The task was to find a crystal with a mean nearest-neighbour distance of 2.19 Å, within 0.03 Å, among 11 crystals of space group P3m1. Calculations used MACE-MPA-0 in MACE 0.3.16, one crystal after another.

We already had the mean atomic mass of all candidates. Here it is.

```
candidate   mean atomic mass (u)
Ta4NbVC2N4                  79.0
AlIn5Pt3                   131.8
TiVC                        36.9
GaIn3N4                     58.8
LaTiO3                      47.0
BaGaGeH                     70.2
MgHgS2                      72.3
Al2GaInN4                   36.8
Si3Sn2Pb3                  117.9
LaZnAgAs2                   92.4
Ge2SnTeSe2                  91.6
```

For crystals of space group P3m1, earlier data linked mean atomic mass and mean nearest-neighbour distance. A higher mean atomic mass mostly came with a larger mean nearest-neighbour distance. That guided which candidate we tried.

The search began with Ge2SnTeSe2, which gave 2.79 Å. The result was above the target. We chose Al2GaInN4, whose mean atomic mass was lower at 36.8 u. It gave 1.94 Å. This was too low. We picked GaIn3N4, with a higher mean atomic mass of 58.8 u. The result was 2.10 Å. A straight line through the last two results put the target at a mean atomic mass of about 71.2 u. Of the crystals left, BaGaGeH came nearest, with 70.2 u. It gave 2.18 Å. This was the crystal we were looking for. The search stopped.